Memo: which of the crystals that contain vanadium meets the wanted volume per atom

The question is which of 15 crystals that contain vanadium has a volume per atom of 15.603 Å³, within 0.500 Å³. I calculate the volume per atom with rev-vdW-DF2 in VASP, one candidate at a time. For each candidate I already have the mean atomic mass:

```
candidate	structure	mean atomic mass (u)
NbVSe4	P-6m2	77
VMo3S8	P-6m2	50
V3WTe7Se	Pm	109
VPt2Se3S3	P3m1	86
V2Ge2Te5	P-3m1	98
VI2Cl2	Cmmm	75
VWTe2Se2	P-6m2	108
Hf3VC4	Pm-3m	79
V2Sn3O8	C2	45
VGe2Sb	P3m1	79
VGe2Bi	R3m	101
VReTe2Se2	P-6m2	108
VMoP2F2	P-6m2	41
V2WMoTe8	P-6m2	117
VTe2	P6_3mc	102
```

I picked the candidate using earlier results for crystals that contain vanadium, where the volume per atom is mostly larger when the mean atomic mass is higher.

1. The first candidate is VI2Cl2, with a volume per atom of 28.172 Å³.
2. The value lies above the target, which points to a lower mean atomic mass. The next candidate is V2Sn3O8, with 45 u, and it yields 15.473 Å³.

That matches the target of 15.603 Å³, and the search ends after two runs.